### The bulk modulus of crystals that contain germanium: looking for a target value

The question in this section is which of 13 crystals that contain germanium has a bulk modulus of 46 GPa, to within 7 GPa. The bulk modulus was calculated one candidate at a time with PBEsol in the unnamed plane-wave code. The table below lists the volume per atom of each candidate, taken from earlier calculations.

```
candidate            volume per atom (Å³)
Ge7Sn (Cm)                           24.2
LiLaGe (P6_3mc)                      22.7
Zr3TiNi4Ge4 (P-43m)                  16.0
MnCoIrGe (F-43m)                     12.7
Si3Ge4Pb (R3m)                       23.5
Li2GeC (P6_3/mmc)                    12.5
Fe2CoGe (F-43m)                      11.2
IrRuSiGe (P4mm)                      13.4
Ti3Ta3SiGe2 (P-62m)                  15.8
BaAlGe (P-6m2)                       27.5
Hf2GeN4 (I-42d)                      12.6
HfGeO4 (Cmmm)                        11.0
Zr3Ge3N8 (Imm2)                      12.1
```

For crystals that contain germanium, earlier results suggest that a larger volume per atom usually goes with a lower bulk modulus. This trend helped to decide which candidate to try next. I began with Ge7Sn, which gives 62 GPa. Since the result is too high, I moved to BaAlGe, whose volume per atom is larger at 27.5 Å³, and this gives 48 GPa. This is close enough to 46 GPa to meet the tolerance, so this crystal is the one that was wanted.